# Finding the biaxial strain in the (110) plane that gives SnO2 (rutile) the wanted minimum optical phonon frequency

Using r2SCAN in VASP 6.6.1, we look for the biaxial strain in the (110) plane at which the minimum optical phonon frequency of SnO2 (rutile) equals 121 cm⁻¹ to within 2 cm⁻¹. Keep in mind that calculations are available only at -0.75, 0, +0.75 and +1.5 %, so the answer has to be one of these settings.

A first run at 0 % gives 118 cm⁻¹. The result falls short of the target. A second point is needed to see the trend, and at +0.75 % we find 127 cm⁻¹. Between 0 % and +0.75 % there is no further setting to try, and neither of them is within the tolerance of the target, which lies between their results. The best we can report is 0 %, giving 118 cm⁻¹. If we draw a straight line between the two results, it crosses 121 cm⁻¹ near +0.25 %.